**A search for band gap among crystals that contain strontium**

This search uses optB88-vdW in SIESTA to calculate the band gap of 10 crystals that contain strontium, one at a time, until one comes to 3.584 eV within 0.100 eV. For every candidate, earlier calculations provide the formation energy, listed below.

```
candidate                  formation energy (eV/atom)
SrO (rock salt)                                -3.251
BaSrZrHfO6 (Pmmm)                              -3.761
BaSrHf2O6 (Fm-3m)                              -3.794
Sr3Ti2SnO9 (P4/mmm)                            -3.221
SrC2 (I4/mmm)                                  -0.196
Sr3SnO (Pm-3m)                                 -1.826
Sr2NbGaO6 (Fm-3m)                              -3.053
SrTaO3 (cubic perovskite)                      -3.381
Sr2NbSnO6 (I4/m)                               -2.861
SrCaF4 (R-3m)                                  -4.447
```

The choice is guided by a trend seen earlier for crystals that contain strontium: those with a higher formation energy tend to have a smaller band gap.

The first candidate is SrTaO3, with a band gap of 0.000 eV. The result is below the target. Moving to a lower formation energy, we try SrCaF4 (-4.447 eV/atom), which gives 6.861 eV. A straight line through the last two results puts the target at a formation energy of about -3.938 eV/atom. Of the crystals left, BaSrHf2O6 comes nearest, at -3.794 eV/atom, and gives 3.612 eV. That matches 3.584 eV closely enough, so this crystal is the one.